# Finding the thickness of a film with (111) faces that gives Li2Te (antifluorite) a chosen ionisation energy

The goal is to find the thickness of a film with (111) faces that gives Li2Te (antifluorite) an ionisation energy of 4.81 eV, within 0.02 eV. Calculations with LDA in PySCF are used for this. The atomic positions and cells were relaxed with PBEsol beforehand. Runs are possible only at the following settings: 3.7, 7.4, 11.2 and 14.9 Å.

A first run is made at 7.4 Å. It gives 4.94 eV.

So far the value is too high. A single run cannot show the direction. The next run is at 11.2 Å. It gives 4.82 eV.

This is within the tolerance. The search is complete.